Which of these 10 crystals of 5 elements has a density of states near the Fermi level of 0.457 states/eV per atom, within 0.020 states/eV per atom? I calculated the density of states near the Fermi level one candidate at a time with PBE in Quantum ESPRESSO 7.5. The crystal structures were relaxed with PBEsol beforehand. Here is the known mean atomic mass for every candidate:

| candidate | structure | mean atomic mass (u) |
|---|---|---|
| Y2Re4GeSnC2 | Amm2 | 113.80 |
| TiTaCo2Rh2Ru2 | Pmmm | 94.33 |
| Hf2Mo3SiCN3 | Imm2 | 72.69 |
| SrHfNbPbO6 | F-43m | 66.22 |
| Zr3Hf2SiCN3 | Imm2 | 71.28 |
| BaSrTiNbO6 | P4mm | 46.17 |
| KLaZrNbO6 | F-43m | 45.81 |
| CaTiPbBiO6 | F-43m | 60.01 |
| KLaZrBiO6 | F-43m | 57.42 |
| KLaHfBiO6 | F-43m | 66.15 |

Past results on crystals of 5 elements point one way. A higher mean atomic mass usually comes with a higher density of states near the Fermi level, and that helps decide what to try. Starting with SrHfNbPbO6, the calculated density of states near the Fermi level is 0.342 states/eV per atom. That's too low, so next is a crystal with a higher mean atomic mass: Hf2Mo3SiCN3, at 72.69 u. It gives 0.369 states/eV per atom. A straight line through the last two results puts the target at a mean atomic mass of about 93.78 u. Among the remaining candidates, TiTaCo2Rh2Ru2 comes nearest, at 94.33 u. It gives 1.046 states/eV per atom. Nothing found after three runs. The goal was 0.457 states/eV per atom, and the results point to a mean atomic mass somewhere between 72.69 u and 94.33 u. No candidate left to try sits in that range. The nearest value came from Hf2Mo3SiCN3, with 0.369 states/eV per atom.